This search looks for the strain along [100] under uniaxial stress that brings the minimum direct gap of ScAl2GaN4 (P4mm) to 1.19 eV. A deviation of up to 0.01 eV is accepted. All runs use r2SCAN in GPAW 26.7.0. Structural relaxation was done separately, using PBE. The set of possible settings was limited to -3, -2, -1 and 0 %.

A first calculation at 0 % returns 1.22 eV. Since the first setting lies at one end of the range, a result that is too high leaves only one side open. The search moves to −2 %. This run gives 1.11 eV.

By a linear estimate, the target lies at roughly −0.5 %. The run is made at −1 %, the nearest available setting. It returns 1.17 eV. The settings −1 % and 0 % are neighbours, and their results bracket the target of 1.19 eV. Both results miss the tolerance. The closest result, 1.17 eV, comes from −1 %. Interpolating linearly between the two gives an estimate of about −0.6 %.